**Finding the strain along [110] under uniaxial stress that gives SnO2 (I4_1/amd) a chosen minimum direct gap**

Our goal: tune the strain along [110] under uniaxial stress until the minimum direct gap of SnO2 (I4_1/amd) comes to 3.58 eV, to within 0.01 eV. Each run is an HSE06@PBE calculation done in GPAW 26.7.0. The geometry of each crystal comes from an earlier relaxation with PBEsol. The list of possible settings is short: -3, -2, -1 and 0 %. Nothing outside that list can be run.

At 0 %, our first calculation comes out at 3.70 eV.
Starting at the edge of the available settings gave a value above what we want. Nothing lies past that edge, so the search can only continue inward, with -1 %. That run gives 3.66 eV.
If we draw a straight line through the last two points, it hits the target near -3.0 %. So we run at -3 %, the closest available setting, and get 3.58 eV.
That is within the tolerance of the target, so the search ends here.